WMoTe4 (Cm): pressure needed for a given lattice parameter a

Target: lattice parameter a of 13.567 Å for WMoTe4 (Cm), within 0.020 Å. Setting to vary: pressure. Calculations with PBE+D3(BJ) in VASP. Settings are limited to 0, 1, 2, 3 and 4 GPa. Other values cannot be run.

First run at 3 GPa: 13.465 Å. 2 GPa is next, because pressure usually shortens the lattice parameters and the value so far is too low. It gives 13.570 Å.

Close enough to 13.567 Å. Search done after two runs. Interpolating between runs, exactly 13.567 Å would come at about 2.03 GPa.